Finding the shear strain between [100] and [001] that gives Si5Ge (Imm2) a target mean nearest-neighbour distance

At what shear strain between [100] and [001] does the mean nearest-neighbour distance of Si5Ge (Imm2) come to 2.3616 Å, within 0.0006 Å? To find out, we ran PBE calculations in CP2K 2026.2 at several settings. The calculations can only be carried out at 0, +1.2, +2.4 and +3.6 %, so the answer has to come from among these settings.

A first run at +1.2 % comes out at 2.3720 Å.
That is above the target. To see which way the value moves, we also ran at +2.4 % and obtained 2.3670 Å.
A straight line through the last two runs reaches the target at about +3.7 %. The nearest available setting is +3.6 %, and it gives 2.3614 Å.
This lies within the tolerance of the target, so the search ends here, after three runs.